## Ni5S8 (C2/m): solving for the biaxial strain in the (001) plane that yields a given volume per atom

At what biaxial strain in the (001) plane does Ni5S8 (C2/m) reach a volume per atom of 15.76 Å³, to within 0.04 Å³? To find out, we run PBE calculations in VASP at several settings. You can choose from -2, -1, 0, +1 and +2 %. Other settings cannot be run.

We start at 0 % and get 15.54 Å³. Running +2 % next gives 15.96 Å³. This setting was chosen because the value was too low and stretching a crystal usually gives it more volume.

A linear estimate from the last two runs suggests +1.0 %. The nearest setting on offer is +1 %, and it gives 15.75 Å³. Since the value is within the tolerance, the workflow stops at this point.